### The minimum direct gap of crystals of four elements and the search for a target value

Among 14 crystals of four elements, which one has a minimum direct gap of 2.45 eV to within 0.07 eV? We calculate the minimum direct gap with PBEsol in VASP 6.6.1, taking one candidate at a time.

As a starting point, earlier calculations supply the formation energy of each candidate, summarised below.

| candidate | formation energy (eV/atom) |
|---|---|
| GaAgSeS (I2_12_12_1) | -0.46 |
| ZrHfSi2Se8 (I-4m2) | -0.75 |
| LaAlAsP (Pmm2) | -0.64 |
| LaScIn2O6 (P-6m2) | -2.34 |
| ZrGePb2O6 (Amm2) | -2.03 |
| Sr2ZrTiO6 (Fm-3m) | -3.31 |
| KYPdO3 (Imm2) | -1.97 |
| Sc2GaInN4 (R-3m) | -1.01 |
| Al2In3As2P3 (Imm2) | -0.31 |
| LaScIn2O6 (P-3m1) | -2.51 |
| Al3InAs2P2 (P-4m2) | -0.42 |
| Na2MoSiO6 (R-3) | -2.25 |
| ScGaIn2N4 (C2/m) | -0.44 |
| ZnAlInO4 (Imma) | -2.10 |

The search is guided by a trend seen in earlier results for crystals of four elements, namely that those with a higher formation energy mostly have a smaller minimum direct gap. The first candidate is KYPdO3. Its minimum direct gap is 0.87 eV. We are below the target, so a crystal with a lower formation energy comes next. For Sr2ZrTiO6, with -3.31 eV/atom, the value is 2.41 eV. Since the result falls within the tolerance, the search ends with this crystal.